Tuning the film height of Sb2Te2Se (single layer) by biaxial strain in its plane

Target: film height of Sb2Te2Se (single layer) equal to 7.001 Å, tolerance 0.020 Å. Variable: biaxial strain in its plane. Method: PBEsol. Program: GPAW 26.7.0. Runs are available only at the following settings: -3, -1.5, 0, +1.5 and +3 %.

The first run is made at 0 % and gives 7.216 Å. This is above the target. One run does not show in which direction to move, so a second run is made at +1.5 %. It gives 7.106 Å. Assuming a linear dependence between the last two runs gives +2.9 %. The closest setting available, +3 %, yields 6.997 Å. The tolerance is met. No further runs are made.